At which biaxial strain in the (111) plane does the maximum zone-centre phonon frequency without LO shift of CuBr (zinc blende) come to 162.20 cm⁻¹, within 0.60 cm⁻¹? Runs with GFN1-xTB in tblite 0.8.0 were made to find out. The set of settings was fixed in advance at -1, 0, +1 and +2 %, so runs could be made at these values only.

At 0 %, the first run gave 168.58 cm⁻¹. The result exceeded the target, but a single run gave no direction. A second run at +2 % gave 162.06 cm⁻¹. This was close enough to 162.20 cm⁻¹, and the search was closed after two runs. Interpolated between the runs, exactly 162.20 cm⁻¹ would have been reached at about +1.96 %.